Identification of a crystal with a specified transverse speed of sound among elemental crystals

Among 11 elemental crystals, a crystal is sought whose transverse speed of sound is 3.17 km/s, to within 0.07 km/s. For this purpose the transverse speed of sound is calculated candidate by candidate with LAK using VASP 6.6.1.

The table below lists the mean nearest-neighbour distance of the candidates, as obtained in earlier calculations.

| candidate | structure | mean nearest-neighbour distance (Å) |
|---|---|---|
| Ni | fcc | 2.51 |
| Ge | diamond | 2.51 |
| Rh | fcc | 2.74 |
| Co | fcc | 2.54 |
| Cr | bcc | 2.48 |
| Ru | fcc | 2.71 |
| Mo | bcc | 2.77 |
| Sn | diamond | 2.91 |
| Ti | fcc | 2.95 |
| Ta | bcc | 2.91 |
| Au | fcc | 3.01 |

Earlier results for elemental crystals show that those with a larger mean nearest-neighbour distance mostly have a lower transverse speed of sound. This is used to guide the choice of candidates.

1. For the first candidate, Cr, the calculation gives 4.25 km/s.
2. Since the value exceeds the target, a candidate with a larger mean nearest-neighbour distance is chosen, namely Ru (2.71 Å). The calculation yields 3.72 km/s.
3. If the last two results are joined by a straight line, the target corresponds to a mean nearest-neighbour distance of about 2.95 Å. Among the remaining crystals, Ti, at 2.95 Å, lies nearest. It yields 3.15 km/s.

Since this value lies within the tolerance, the crystal is identified as the one that was sought, three runs having been made in all.